**Effect of strain along [111] under uniaxial stress on the volume per atom of Cu (fcc)**

The aim is to find the strain along [111] under uniaxial stress at which the volume per atom of Cu (fcc) reaches 11.968 Å³, within 0.010 Å³. This is determined by calculations with PBE in SIESTA 5.4.2. Calculations can be carried out only at the following settings: 0, +1, +2 and +3 %.

The initial run is made at 0 % and gives 11.847 Å³. At this stage the result was too low. It is known that stretching a crystal usually gives it more volume. Accordingly, the search moved to +1 %, where the calculated value was 11.903 Å³.

The straight line through the two most recent points crosses the target at about +2.2 %. A run at +2 %, the nearest available setting, gives 11.972 Å³. This result lies within the tolerance, and the search ended.